To find a crystal with an effective electron mass of 0.14 mₑ, within 0.01 mₑ, among 8 crystals of three elements, we calculate the effective electron mass of the candidates one by one, with PW91 in FLEUR MaX-R8.1. For the structures themselves we relied on a previous relaxation with r2SCAN.

The following table lists the band gap for each candidate, taken from earlier calculations.

| candidate | band gap (eV) |
|---|---|
| Pb3SeS2 (I4/mmm) | 0.38 |
| BaSrO4 (P4/mmm) | 2.59 |
| MgZrO3 (cubic perovskite) | 0.80 |
| SrZrO3 (cubic perovskite) | 3.36 |
| GeClF (P4/nmm) | 2.51 |
| BaClF (P4/nmm) | 5.44 |
| Sc5In2N7 (C2/m) | 0.92 |
| CaZrO3 (cubic perovskite) | 3.34 |

Earlier results for crystals of three elements show that those with a larger band gap mostly have a larger effective electron mass, and this guides the choice.

We start with MgZrO3, which gives 0.25 mₑ.

Since the value is too high, we pick a candidate with a smaller band gap. That is Pb3SeS2, at 0.38 eV, which yields 0.14 mₑ.

The search is complete after two runs, since this crystal meets the requirement.